Calculations with PBE, performed in VASP, were used to establish at which strain along [0001] under uniaxial stress the volume per atom of AlB5N6 (R3) came to 6.69 Å³ within a tolerance of 0.01 Å³. No settings other than -1, 0, +1 and +2 % could be used for the runs.

The first run, at +1 %, gave 6.73 Å³.

The current value was too high, and because stretching a crystal usually gives it more volume, the search turned to the side this implied. At −1 % the result was 6.63 Å³.

A linear estimate from the last two runs placed the target near +0.2 %. The run was made at the closest available setting, 0 %, and gave 6.68 Å³.

As this was within the tolerance, the search stopped at that point.

All runs from the preceding account are collected in the table below, in chronological order.

```
strain (%),volume per atom (Å³)
1,6.73
-1,6.63
0,6.68
```